At which share of Hf replaced by Zr does the band gap of Hf3Te2Se2S2 (C2) reach 0.848 eV, within 0.010 eV? Calculations with HSE06 in the unnamed plane-wave code answer this. The crystal structures had been relaxed with r2SCAN+D3(BJ) before these calculations. Runs can be made at 0, 33.3, 66.7 and 100 % only.

The first run, at 0 %, gives 0.875 eV. A result that is too high at an extreme setting leaves settings on one side only. The search therefore continued with 33.3 %. This run gave 0.805 eV. No available setting met the tolerance. The target of 0.848 eV lies between the results for 0 % and 33.3 %, but neither is close enough. The closer result came from 0 %, with 0.875 eV. A straight line between the two results reaches 0.848 eV at about 13 %.